We search 10 crystals that contain aluminium for a minimum optical phonon frequency of 92.2 cm⁻¹, within 2.0 cm⁻¹, running HSE06 in the unnamed plane-wave code for one candidate at a time. The mean atomic masses of all candidates are available beforehand and listed here:

```
candidate          mean atomic mass (u)
AlGaSe5 (I-4)                     70.22
Al4Ni3Pt (Cmmm)                   59.89
ZnAl2Se4 (I-42m)                  62.18
Al3Cu2Ru (P4/mmm)                 51.52
LaAlGa (P-6m2)                    78.54
Al5Ag (C2/m)                      40.46
Al3Co2 (P-3m1)                    39.76
Al3Ni2Rh (P-3m1)                  50.21
Al3Rh5 (Cmmm)                     74.44
Al2NiCu (Heusler)                 44.05
```

For crystals that contain aluminium, earlier results show that the minimum optical phonon frequency is mostly lower where the mean atomic mass is higher. We let this guide the search.

1. Candidate one: Al3Ni2Rh. Result: 132.5 cm⁻¹.
2. The value is above the target. A higher mean atomic mass is therefore sought, and ZnAl2Se4 (62.18 u) is calculated next, giving 91.0 cm⁻¹.

The value is within the tolerance, so the search ends with this crystal after two runs.